The target is a density of 2.19 g/cm³, with a tolerance of 0.20 g/cm³. We compute candidates from 15 crystals that contain lithium one after the other, using PW91 in VASP 6.6.1.

The mean atomic mass is already known for every candidate. The table lists it:

| candidate | structure | mean atomic mass (u) |
|---|---|---|
| Li2CN2 | I4/mmm | 10.8 |
| LiInTe2 | P3m1 | 94.2 |
| LiGa2Pt | Heusler | 85.4 |
| Li2Se | antifluorite | 31.0 |
| LiGa2Ru | Heusler | 61.9 |
| NaLiC2 | Imm2 | 13.5 |
| LiGaSeS | I2_12_12_1 | 46.9 |
| Li2Pd | R3m | 40.1 |
| Li3Zn | Fm-3m | 21.5 |
| Li2TaNbO6 | R3 | 38.4 |
| KLiO | half-Heusler | 20.7 |
| KLiTaNbO6 | R3 | 41.6 |
| CaLiZn2 | F-43m | 44.4 |
| Li2F | CdI2 type | 11.0 |
| Li2Zn | R3m | 26.4 |

For crystals that contain lithium, earlier results link a higher mean atomic mass with a higher density in most cases. The next choice relies on this.

The first candidate is Li2Zn, and its density comes out as 2.62 g/cm³. Too high. Next comes KLiO, with a lower mean atomic mass of 20.7 u. We obtain 2.06 g/cm³. This crystal matches the target of 2.19 g/cm³, and the search stops after two runs.